# Finding the thickness of a film with (11-20) faces at which Al2InN3 (P3m1) has a given surface energy

Exercise: at which thickness of a film with (11-20) faces does the surface energy of Al2InN3 (P3m1) reach 1.495 J/m², within 0.004 J/m²? We answer this with calculations using PBE in VASP 6.6.1. Calculations are available only at 4.9, 6.5, 8.1 and 9.8 Å.

The first run is at 9.8 Å. It gives 1.458 J/m². Since the first run sits at the end of the range and gives a value that is too low, only one direction is open. We try 6.5 Å. This gives 1.507 J/m². The results at 6.5 Å and 9.8 Å lie on either side of the target. We try 8.1 Å, which lies between them. The result is 1.496 J/m². This meets the target of 1.495 J/m² within the tolerance. The search took three runs.